For YPbPS (P4/mmm), we want the biaxial strain in the (001) plane at which its volume per atom equals 22.8 Å³ within 0.1 Å³. Runs with PBE in VASP 6.6.1 settle this. The settings available for the runs were -4.5, -3, -1.5 and 0 %, and no others.

At 0 %, the first calculation gives 24.7 Å³. The value so far is too high. Since stretching a crystal usually gives it more volume, the next setting should lie on the side that corrects this, so we try -1.5 %, which gives 24.0 Å³.

Going by a straight line through the last two runs, the target lies at about -4.1 %. So the next run is at -4.5 %, the nearest possible setting, which gives 22.8 Å³. With this result inside the tolerance, we can stop the search.